Here we have 12 crystals of space group P1 that contain oxygen. We want one whose Young's modulus is 114 GPa, give or take 7 GPa. The runs use SevenNet-0 in SevenNet 0.13.0, one candidate at a time. Earlier calculations give the formation energy of each candidate. The table below lists them.

| candidate | formation energy (eV/atom) |
|---|---|
| Li8SeS3O16 | -1.8207 |
| Al5In3O12 | -2.4009 |
| Al3In5O12 | -2.0527 |
| Y2TaNbO8 | -3.1122 |
| SiGe2SnO8 | -1.8724 |
| NaLi7HfO6 | -2.1603 |
| Hf2TiNbO8 | -3.1436 |
| SiGe3N4O2 | -0.8659 |
| ScAlGa4In2O12 | -2.1603 |
| ZrHf3O8 | -3.5401 |
| Li3AlGa2SO5 | -1.9486 |
| Ba3SrIn4O10 | -2.1063 |

Earlier results hold a useful hint for crystals of space group P1 that contain oxygen. Those with a higher formation energy tend to have a lower Young's modulus. So the formation energy guides the search.

Our first choice is ScAlGa4In2O12. The calculated Young's modulus is 152 GPa. This lies above the target. So we move to a higher formation energy. Li8SeS3O16 has -1.8207 eV/atom and gives 43 GPa. Linear estimate puts the formation energy at about -2.0419 eV/atom, so Al3In5O12 (-2.0527 eV/atom) is next. It gives 177 GPa. The straight line through the last two results reaches the target at a formation energy of about -1.9436 eV/atom, and Li3AlGa2SO5 (-1.9486 eV/atom) is closest among those left. It gives 110 GPa. The result is close enough to 114 GPa, and the search stops here.